Among 8 crystals that contain silicon, we look for a minimum direct gap of 3.4 eV, within 0.1 eV. Calculations with WC in GPAW test the candidates one after another. Each crystal structure was first relaxed with PBEsol, then used in these calculations. Known beforehand is the mean atomic mass of each candidate:

```
candidate	structure	mean atomic mass (u)
Li4Ti2SiPbO10	P-4m2	29
Si2P2O	Cmc2_1	27
Li4Ti2SiSnO10	P-4m2	24
Li4Ti2SiGeO10	P-4m2	21
Si4GeC	P-1	33
SiSn3O8	P2/m	43
Si3Ge5	P3m1	56
Si7Ge9	Pm	53
```

We can use a trend here. Earlier results for crystals that contain silicon show that the minimum direct gap is mostly smaller where the mean atomic mass is higher. This points to the next candidate.

The first candidate is Si4GeC. Its minimum direct gap comes out at 0.5 eV.

That is too low. So a crystal with a lower mean atomic mass comes next: Li4Ti2SiGeO10, whose mean atomic mass is 21 u. It gives 3.8 eV.

A straight line through the last two results puts the target at a mean atomic mass of about 22 u. Of those left, Li4Ti2SiSnO10 comes nearest, at 24 u. It gives 3.4 eV.

That is close enough to 3.4 eV. The search ends after three runs.